**Biaxial strain in the (11-20) plane required for a target band gap in MgHf2ZnO6 (R3)**

Calculations with r2SCAN, carried out in VASP 6.6.1, were used to determine the biaxial strain in the (11-20) plane at which the band gap of MgHf2ZnO6 (R3) equals 4.88 eV within 0.01 eV. Results exist for the settings -0.5, 0, +0.5 and +1 % only. Intermediate settings were not computed.

The first run, at -0.5 %, gives 4.98 eV.
The search began at the end of the range of settings. That result exceeded the target, which leaves settings in only one direction. Accordingly, +0.5 % followed, with a result of 4.92 eV.
On a straight line through the last two results, the target lies at approximately +1.17 %. At +1 %, the closest available setting, the value is 4.88 eV.
As the result falls within the tolerance, the search is complete.

All of the runs described in this section appear in the table below, ordered as they were performed.

```
strain (%)  band gap (eV)
-0.5                 4.98
0.5                  4.92
1                    4.88
```